For InAs (zinc blende), the share of As replaced by P giving a volume per atom of 27.291 Å³ within 0.060 Å³ is located with GFN1-xTB calculations in tblite. Calculations can be carried out only at 0, 25, 50 and 75 %.

A first run is made at 0 %, giving 28.180 Å³. A result above the target was obtained at the very first setting, which lay at one end of the range. Only one direction was therefore left open, and 50 % was run next, giving 27.251 Å³. This result lies within the tolerance of the target value, so no further runs were made.